## A target elastic constant C11 among crystals of space group R-3m

Which of 12 crystals of space group R-3m has an elastic constant C11 of 80 GPa, within 3 GPa? The elastic constant C11 is calculated with rVV10 in the unnamed code, one candidate at a time.

The table below gives the formation energy of every candidate, taken from earlier calculations.

| candidate | formation energy (eV/atom) |
|---|---|
| Ga2Te2Se | −0.1997 |
| PbBi2Te2S2 | −0.4383 |
| Bi2Sb2S3 | −0.3541 |
| Zr3TiTe8 | −0.7656 |
| ZnCdC2N4 | −0.0301 |
| PbAs2Te2Se2 | −0.1855 |
| GeSnSb4Te8 | −0.1463 |
| Sn3TeSe8 | −0.2103 |
| SnI2 | −0.8846 |
| GeSn3I8 | −0.8367 |
| As2Te2Se | −0.0520 |
| MgSc2Se4 | −1.3486 |

In crystals of space group R-3m, as earlier results show, the elastic constant C11 mostly rises with the formation energy: a higher formation energy goes with a higher elastic constant C11. This guides the search.

1. The first calculation, for Zr3TiTe8, gives 66 GPa.
2. Too low. The search moves to a higher formation energy and takes Bi2Sb2S3 (−0.3541 eV/atom). Its result is 88 GPa.
3. A linear estimate through the last two points gives a formation energy of about −0.5037 eV/atom. The nearest candidate still untried is PbBi2Te2S2, at −0.4383 eV/atom, and it gives 79 GPa.

That matches the target of 80 GPa, so this is the crystal sought. The search stops here.